Crystals of space group Cmce screened for a given formation energy

The aim was to find which of 12 crystals of space group Cmce had a formation energy of -2.6306 eV/atom, within 0.1000 eV/atom. The formation energy was calculated for one candidate at a time with r2SCAN in VASP.

The candidates, with their mean atomic mass as already known:

```json
[
  {"candidate": "Ag2Te", "mean atomic mass (u)": 114.4},
  {"candidate": "SrVP2", "mean atomic mass (u)": 50.1},
  {"candidate": "Ag3AuSn4", "mean atomic mass (u)": 124.4},
  {"candidate": "Y2WO6", "mean atomic mass (u)": 50.8},
  {"candidate": "WBi2O6", "mean atomic mass (u)": 77.5},
  {"candidate": "Sr2SnO4", "mean atomic mass (u)": 51.1},
  {"candidate": "PdGe2", "mean atomic mass (u)": 83.9},
  {"candidate": "Ca2OsO4", "mean atomic mass (u)": 47.8},
  {"candidate": "NiGe2", "mean atomic mass (u)": 68.0},
  {"candidate": "LaSeO", "mean atomic mass (u)": 78.0},
  {"candidate": "SnBi", "mean atomic mass (u)": 163.8},
  {"candidate": "Ag2Se", "mean atomic mass (u)": 98.2}
]
```

Earlier results for crystals of space group Cmce showed that those with a higher mean atomic mass mostly had a higher formation energy. This guided the choice of candidates.

The first candidate was WBi2O6, with a formation energy of -1.8385 eV/atom.

The result was too high. Next came Sr2SnO4, with a lower mean atomic mass of 51.1 u, which gave -2.6756 eV/atom.

This one fell within the tolerance and was taken as the result of the search for -2.6306 eV/atom.